## Minimum direct gap across crystals that contain selenium and the search for a target value

The task is to pick out, from 8 crystals that contain selenium, a crystal whose minimum direct gap is 0.8 eV within 0.1 eV. Each candidate is calculated in turn with r2SCAN+rVV10, using the unnamed code.

The table below lists the volume per atom for each candidate, taken from earlier calculations.

```
candidate	structure	volume per atom (Å³)
SnSe2	CdI2 type	26.33
InSe	P6_3/mmc	29.56
Bi2Te2Se	R-3m	32.98
MoSe2	2H-MoS2 type	20.65
WSe2	2H-MoS2 type	20.67
GeSe	GeS type	23.66
SnSe	GeS type	27.20
GaSe	P6_3/mmc	24.58
```

In earlier results for crystals that contain selenium, the ones with a larger volume per atom were mostly the ones whose minimum direct gap was smaller, and that guided the order of the search. The first calculation, for Bi2Te2Se, gave 0.5 eV. The result lies below the target. The next candidate was InSe, with a smaller volume per atom of 29.56 Å³, and it gave 0.8 eV. Since that is close enough to 0.8 eV, this crystal is the one the search was meant to find, and the search ends after two runs.